Among 17 point defects in crystals that contain oxygen, we looked for a substitution energy of 4.1 eV to within 0.3 eV, calculating one candidate at a time with PET-OMat-S+D3(BJ) in UPET. Each candidate's change in volume per atom had been calculated earlier. These values are given below.

\begin{tabular}{lrrr}
\hline
candidate & crystal structure & defect & change in volume (\%) \\
\hline
MgZnGeO4 & Imma & Cu-doped, cell of 28 atoms & -0.3 \\
ZrO2 & P4\_2/nmc & In-doped, cell of 24 atoms & 1.4 \\
AlGaO3 & R3c & Ge-doped, cell of 40 atoms & -0.4 \\
SrTiO3 & cubic perovskite & Zr-doped, cell of 35 atoms & 2.6 \\
TaNO & P2\_1/c & C-doped, cell of 24 atoms & 0.6 \\
Zr2TeSO2 & P2\_1 & N-doped, cell of 24 atoms & 0.9 \\
AlGa2InO6 & R3 & Pb-doped, cell of 40 atoms & 3.8 \\
Zn2PHO5 & P-1 & Cu-doped, cell of 36 atoms & -0.3 \\
Ge2SnO6 & C2/c & Ga-doped, cell of 36 atoms & -1.9 \\
Ta2O5 & Pbam & Zr-doped, cell of 28 atoms & 1.9 \\
LaAlO3 & R-3c & In-doped, cell of 40 atoms & 4.0 \\
AlGa3O6 & R3 & In-doped, cell of 40 atoms & 3.1 \\
MgZnSiGeO6 & R3 & Sb-doped, cell of 40 atoms & 4.5 \\
Ti2CO2 & I-4m2 & N-doped, cell of 25 atoms & -0.8 \\
ZrTiSn2O6 & R3m & Hf-doped, cell of 40 atoms & -0.4 \\
LaGaO3 & R-3c & Cd-doped, cell of 30 atoms & 4.2 \\
Na2AlInSi4O12 & C2 & Sr-doped, cell of 40 atoms & 1.6 \\
\hline
\end{tabular}

The choice followed earlier results for point defects in crystals that contain oxygen, in which a larger change in volume per atom was mostly accompanied by a higher substitution energy.

For Zr-doped SrTiO3, the first candidate, the result was -0.4 eV.

Too low. The next candidate, Sb-doped MgZnSiGeO6, had a larger change in volume per atom of 4.5 % and came out at 6.7 eV.

Joining the last two results by a straight line gave a change in volume per atom of about 3.8 %. We took Pb-doped AlGa2InO6, the nearest remaining candidate at 3.8 %, and got 6.8 eV.

This went the wrong way for Pb-doped AlGa2InO6, contrary to the rule of thumb. Clearly the change in volume per atom did not account for everything, and the search continued. Since the result was too high, we chose In-doped AlGa3O6, with a smaller change in volume per atom (3.1 %). Its result was 4.3 eV.

The result was within the tolerance, and the search ended with this crystal.